### Finding the biaxial strain in the (100) plane that gives Ta3Ru2 (P4/mmm) a target mean nearest-neighbour distance

Using PET-MAD-S 1.6 in UPET 0.3.1, the biaxial strain in the (100) plane was adjusted from run to run to bring the mean nearest-neighbour distance of Ta3Ru2 (P4/mmm) to 2.7502 Å, within 0.0005 Å. The available settings are limited to -1, -0.5, 0, +0.5 and +1 %.

At 0 %, the starting point, the result is 2.7473 Å.

The value so far is too low. Since stretching a crystal usually moves its atoms apart, the next run used +0.5 %, which gave 2.7501 Å.

This is within the tolerance of the target, so the search ends here.